## RbAlO2 (Fd-3m): setting the minimum direct gap by means of the biaxial strain in the (110) plane

Which biaxial strain in the (110) plane brings the minimum direct gap of RbAlO2 (Fd-3m) to 3.21 eV, within 0.02 eV, was established by successive PBE calculations with GPAW. Calculations are available only at -1.5, 0, +1.5 and +3 %, so the search is confined to these settings.

Starting at 0 %, the calculation gives 3.38 eV. The value is too high, but the direction of the required change is not yet known. A calculation at +3 % gives 3.04 eV. Drawing a straight line through the last two points suggests a setting of about +1.5 %. The calculation at +1.5 %, the nearest possible value, gives 3.22 eV. This lies within the tolerance, and the search ended there.

The runs described above are listed in the following table in the order in which they were carried out.

| strain (%) | minimum direct gap (eV) |
|---|---|
| 0 | 3.38 |
| 3 | 3.04 |
| 1.5 | 3.22 |